For MgSiAs2 (I-42d), we look for the pressure that gives a band gap of 1.469 eV within 0.005 eV. Each run is a calculation with r2SCAN+D3(BJ)-ATM in the unnamed code. The setup permits calculations at 0, 0.5, 1 and 2 GPa, and no other values can be chosen.

The first run, at 0 GPa, gives 1.492 eV. An initial value above the target, obtained at the limit of the range, left settings on only one side to try. Next was 0.5 GPa: 1.470 eV. This result lies within the tolerance of the target, and the search ends here.